**Picking out one of the point defects in crystals that contain tin by its maximum gap near the Fermi level**

Our goal is a maximum gap near the Fermi level of 0.503 eV, within 0.070 eV, among 10 point defects in crystals that contain tin. We compute the maximum gap near the Fermi level of one candidate after another with rev-vdW-DF2 in VASP 6.6.1. The table lists the distance to the site's neighbours of every candidate, taken from earlier calculations.

| candidate | crystal structure | defect | mean distance to neighbours (Å) |
|---|---|---|---|
| GeSnS2 | Pmn2_1 | Se-doped, cell of 32 atoms | 2.77 |
| SnBi4Te7 | P-3m1 | 25% Pb | 3.22 |
| Cu2ZnSnS4 | I-4 | 25% I | 2.91 |
| BaSnF4 | P4/nmm | Pb-doped, cell of 24 atoms | 2.34 |
| PtSnS4 | C2/m | Cl-doped, cell of 36 atoms | 2.66 |
| SnCl2 | Pnma | O-doped, cell of 24 atoms | 2.17 |
| HfSnS4 | P3m1 | Zr-doped, cell of 24 atoms | 2.57 |
| SnS | Pnma | 12.5% In | 2.72 |
| Sn2H2S | C2/m | N-doped, cell of 30 atoms | 2.93 |
| SnPb3O4 | P4mm | Ag-doped, cell of 32 atoms | 2.39 |

Among point defects in crystals that contain tin, a larger distance to the site's neighbours mostly goes with a smaller maximum gap near the Fermi level, according to earlier results. This guides our next pick.

Our first choice, SnS with 12.5% In, yields 0.241 eV.

The result falls short, so we pick Cl-doped PtSnS4, whose distance to the site's neighbours is smaller at 2.66 Å. We obtain 0.484 eV.

This crystal meets the requirement, and we end the search.